Using PBEsol in VASP, I searched for the biaxial strain in the (0001) plane at which AlBN2 (R3m) has a maximum zone-centre phonon frequency without LO shift of 1028.8 cm⁻¹, within 0.5 cm⁻¹. As for the grid, it covers -2, -1, 0, +1 and +2 % and nothing in between, since no other settings could be run.

A first run at -1 % yields 1024.9 cm⁻¹. To see which way to go from a value that is too low, a second run at 0 % is needed. It gives 1021.7 cm⁻¹. A straight line through the last two runs reaches the target at about -2.2 %. The nearest available setting is -2 %, which gives 1028.8 cm⁻¹. Close enough: the result is within tolerance, and three runs were needed in total.

Below is each run mentioned above, listed in the order it was made.

```
strain (%)  max. phonon at Γ, no LO shift (cm⁻¹)
-1                                        1024.9
0                                         1021.7
-2                                        1028.8
```